We look for the pressure that brings the band gap of ScAl2GaN4 (Cm) to 3.08 eV within 0.02 eV, using PBE in VASP. The set of possible settings consists of 0, 2.5, 5, 7.5 and 10 GPa and nothing in between.

A first run at 0 GPa returns 2.91 eV. The run at the extreme setting returns a value below the target. This leaves settings on one side only, and the next candidate there is 5 GPa. It yields 3.08 eV. That is close enough to the target 3.08 eV, and the search ends. It takes two runs in total.